## Finding the biaxial strain in the (0001) plane that gives Sb2TeSe (P3m1) the wanted density

The aim here is to find the biaxial strain in the (0001) plane at which Sb2TeSe (P3m1) has a density of 6.43 g/cm³, within 0.01 g/cm³. The calculations use PBE+D3(BJ) in VASP. The available runs cover -1, 0, +1 and +2 %, and nothing in between or beyond.

At 0 %, the first result is 6.49 g/cm³. So far the result is too high. We know that stretching a crystal usually lowers its density, so the search moves to +1 %. That run gives 6.43 g/cm³. This lands within the tolerance around the target of 6.43 g/cm³, so no further runs are needed.